**Finding the biaxial strain in the (100) plane that gives Cu2CN2 (I4/mmm) a wanted mean nearest-neighbour distance**

The question here is which biaxial strain in the (100) plane gives Cu2CN2 (I4/mmm) a mean nearest-neighbour distance of 1.5765 Å, within 0.0006 Å. We calculate the mean nearest-neighbour distance with PBEsol, using VASP 6.6.1. For this question, the available settings are -2.25, -1.5, -0.75 and 0 %, and we cannot compute any values in between.

The first run, at -1.5 %, gives 1.5735 Å.

So far the result is too low. We know that stretching a crystal usually moves its atoms apart. This points to 0 %, which yields 1.5822 Å.

From a linear estimate based on the last two runs, we expect the target near -0.98 %. We run at -0.75 %, the closest available setting, and obtain 1.5762 Å.

This meets the target of 1.5765 Å within the tolerance, and the search finishes after three runs.